Calculations with PBEsol in VASP were used to establish the biaxial strain in the (11-20) plane at which AlInP2 (P3m1) attained a strain normal to the plane of 0.742 %, with a tolerance of 0.100 %. The grid of settings comprised -2, -1, +1 and +2 % only.

A first calculation was made at +2 % and gave -1.328 %. The run so far had given a value that was too low. The next setting, +1 %, was taken on the side indicated because a crystal that is stretched in a plane usually gets thinner across it. It yielded -0.700 %.

According to a linear estimate based on the last two runs, the target lay at about -1.3 %. The next run was therefore made at -1 %, giving 0.776 %. This was within the tolerance, and the search ended.